Our task is to find the biaxial strain in the (0001) plane for which the mean nearest-neighbour distance of BaAlSiH (P3m1) comes to 2.1596 Å, allowing a deviation of 0.0010 Å. The calculations are done with PBE in SIESTA. The calculations can only be run at the following settings: -2.4, -1.6, -0.8 and 0 %.

A first run at -1.6 % returns 2.1431 Å. The result so far is too low. Since stretching a crystal usually moves its atoms apart, the next setting should lie on the side that corrects this, so we ran 0 %, which gave 2.1600 Å. The value is within the tolerance, which completes the search after two runs. To reach 2.1596 Å exactly, one would need about -0.038 %, as interpolation between the runs shows.